## Screening crystals of space group Pmma for a wanted formation energy

Which of 12 crystals of space group Pmma has a formation energy of -2.0665 eV/atom, within 0.0900 eV/atom? The formation energy is calculated with MACE-MPA-0 in MACE 0.3.16, one candidate at a time.

Known mean nearest-neighbour distances of the candidates, from earlier calculations:

| candidate | mean nearest-neighbour distance (Å) |
|---|---|
| YZrNO2 | 2.112 |
| TiIr | 2.631 |
| KCaIBr2 | 3.039 |
| TiSnO4 | 1.857 |
| ZrPtGe2 | 2.681 |
| CaPbO2 | 2.321 |
| Sr2ZrHfO6 | 2.185 |
| LaGeNO2 | 2.067 |
| HfTa3Si4 | 2.608 |
| ZrHfNb2W2 | 2.879 |
| MgZnSnO4 | 2.019 |
| ZrHfSi4 | 2.572 |

Among crystals of space group Pmma, a larger mean nearest-neighbour distance has mostly gone with a higher formation energy in earlier results, and the choice follows this.

Start with YZrNO2: -2.4953 eV/atom.

The result is too low. CaPbO2, with the larger mean nearest-neighbour distance of 2.321 Å, follows and gives -2.0359 eV/atom.

So this crystal is the one sought.